For 12 crystals of three elements, the net spin moment per atom is not yet known. The crystal that reaches 0.85 μB, within 0.07 μB, is located by calculating the candidates successively with PBE in VASP.

The table below gives, for each candidate, the density of states near the Fermi level obtained in earlier calculations.

\begin{tabular}{lr}
\hline
candidate & DOS within 0.2 eV of the Fermi level (states/eV per atom) \\
\hline
PrAg2Si2 (I4/mmm) & 1.35 \\
Mn2AlP2 (Cmmm) & 0.73 \\
Fe2Co3Ni (P3m1) & 1.13 \\
ZnFeNi2 (Pmmm) & 0.68 \\
HfVO4 (Cmmm) & 0.50 \\
MnCrSb2 (P-3m1) & 0.58 \\
FePtB2 (Amm2) & 0.39 \\
MnRuP2 (Pmc2\_1) & 0.55 \\
TaMnSi4 (C2/m) & 0.33 \\
MnCoB2 (Pmn2\_1) & 0.51 \\
Fe3Co2Pd (Cmmm) & 1.00 \\
VSi3C4 (P3m1) & 0.26 \\
\hline
\end{tabular}

The choice follows a trend seen in earlier results for crystals of three elements, in which a higher density of states near the Fermi level mostly goes with a larger net spin moment per atom. The search begins with Fe2Co3Ni. Its net spin moment per atom is calculated to be 1.77 μB. Since the value is too high, ZnFeNi2 is calculated next, its density of states near the Fermi level (0.68 states/eV per atom) being lower. The result is 0.90 μB. This value agrees with the target of 0.85 μB within the tolerance, so this crystal is the one sought.